At what strain along [001] under uniaxial stress does the density of WMo3S8 (Imm2) come to 5.77 g/cm³, within 0.01 g/cm³? This is settled by calculations with VASP 6.6.1 using PBE+D3(BJ). Only the settings -0.75, 0, +0.75 and +1.5 % are accessible to the calculations, which restricts the comparison to these points.

A calculation at 0 % provides the starting value of 5.82 g/cm³. The result so far was too high, and since stretching a crystal usually lowers its density, the next run used +0.75 %, which gave 5.80 g/cm³. A linear estimate based on the two latest runs gives roughly +1.87 %, and the calculation at the closest available setting, +1.5 %, returns 5.77 g/cm³. This value is within the tolerance of the target, so no further runs were needed, and the search was complete after three runs.